The task is to find which of 10 crystals that contain sulfur has a mean nearest-neighbour distance of 2.508 Å, within 0.020 Å. The mean nearest-neighbour distance is calculated for one candidate at a time with MACE-MPA-0+D3(BJ) in MACE 0.3.16. For all candidates, the mean atomic mass is known beforehand:

| candidate | mean atomic mass (u) |
|---|---|
| AlIn7Te2Se3S3 (P3m1) | 88.69 |
| SrMnSO6 (P312) | 30.07 |
| As2S3 (P2_1/c) | 49.20 |
| Zn6Te2SeS3 (P3m1) | 68.55 |
| Cs2S3 (Cmc2_1) | 72.40 |
| InS (P-6m2) | 73.44 |
| HfPtSe3S (Pm) | 107.09 |
| HgSbS3 (P-1) | 83.71 |
| ZrTi3S6O2 (Amm2) | 38.27 |
| W2TeSe2S (Cm) | 114.21 |

Among crystals that contain sulfur, a higher mean atomic mass mostly goes with a larger mean nearest-neighbour distance, according to earlier results. This guides the choice of candidates.

Calculation of SrMnSO6 comes first and gives 1.805 Å. With the value too low, HfPtSe3S follows, with a higher mean atomic mass of 107.09 u. It yields 2.502 Å. The result is close enough to the target, and the search stops at this crystal.